### Finding a crystal with a target mean nearest-neighbour distance among crystals with the zinc-blende structure

The question here is which of 10 crystals with the zinc-blende structure has a mean nearest-neighbour distance of 2.18 Å, within 0.02 Å. The mean nearest-neighbour distance was calculated with rev-vdW-DF2 in CP2K, for one candidate at a time. The mean atomic mass of every candidate is known in advance and is listed below.

<table>
<tr><th>candidate</th><th>mean atomic mass (u)</th></tr>
<tr><td>BSb</td><td>66.3</td></tr>
<tr><td>InSb</td><td>118.3</td></tr>
<tr><td>SnC</td><td>65.4</td></tr>
<tr><td>LiCl</td><td>21.2</td></tr>
<tr><td>GaAs</td><td>72.3</td></tr>
<tr><td>CdSe</td><td>95.7</td></tr>
<tr><td>AlSb</td><td>74.4</td></tr>
<tr><td>InN</td><td>64.4</td></tr>
<tr><td>NbC</td><td>52.5</td></tr>
<tr><td>SiGe</td><td>50.4</td></tr>
</table>

Earlier results for crystals with the zinc-blende structure show that those with a higher mean atomic mass mostly have a larger mean nearest-neighbour distance. We use this to guide the choice of candidates.

We started with InSb, which gives 2.88 Å. This is above the target, so we turned to NbC, whose mean atomic mass of 52.5 u is lower. Its result is 2.10 Å. A linear estimate from the last two results places the target near a mean atomic mass of 59.2 u. The closest remaining candidate is InN, at 64.4 u, which gives 2.19 Å. The search is complete: this is the crystal being looked for.